**Finding the biaxial strain in the (0001) plane that gives MgZn2SeS2 (P3m1) a chosen strain normal to the plane**

At what biaxial strain in the (0001) plane does the strain normal to the plane of MgZn2SeS2 (P3m1) reach −0.985 %, to within 0.200 %? We answer this with revPBE calculations in GPAW 26.7.0. Calculations are available only at -3, -1.5, +1.5 and +3 %, so the answer has to be one of these settings.

Starting at −3 %, we find 1.922 %.

The value so far is too high. Since a crystal that is stretched in a plane usually gets thinner across it, the next setting to try is +1.5 %, which gives −0.910 %. Since this is within the tolerance of the target value, the search is complete after two runs.